Screening crystals of two elements by elastic constant C12

Among 10 crystals of two elements, the target is an elastic constant C12 of 11.3 GPa to within 2.0 GPa. Calculations use TPSS in VASP 6.6.1 and treat one candidate at a time.

Earlier calculations give the mean nearest-neighbour distance of each candidate, listed below.

```
candidate           mean nearest-neighbour distance (Å)
GaAs (zinc blende)                               2.4740
BaCl2 (fluorite)                                 3.1838
CdSe (zinc blende)                               2.6852
InAs (zinc blende)                               2.6691
AlSb (wurtzite)                                  2.6853
AlAs (zinc blende)                               2.4714
AlSb (zinc blende)                               2.6881
GaP (zinc blende)                                2.3739
SnSe (rock salt)                                 3.0177
KI (rock salt)                                   3.6174
```

Among crystals of two elements, a larger mean nearest-neighbour distance has mostly gone with a lower elastic constant C12 in earlier results, and the search uses this as a guide.

We start with AlSb (wurtzite): 34.6 GPa. To bring the value down, SnSe is chosen for its larger mean nearest-neighbour distance of 3.0177 Å. It yields 10.8 GPa. This crystal meets the target of 11.3 GPa, and the search stops here.